The aim is to set the pressure so that La2HfPbO6 (R-3) reaches a minimum direct gap of 3.718 eV, to within 0.010 eV. Calculations with HSE06@PBE in GPAW are used for this. Before these calculations, each crystal structure had been relaxed with r2SCAN. Runs are only possible at 0, 1.5, 3 and 6 GPa.

Run one, at 3 GPa, returns 3.639 eV.
The result lies below the target, and one run gives no direction. So we also run at 1.5 GPa, which gives 3.713 eV.
That is close enough to 3.718 eV. The search stops after two runs.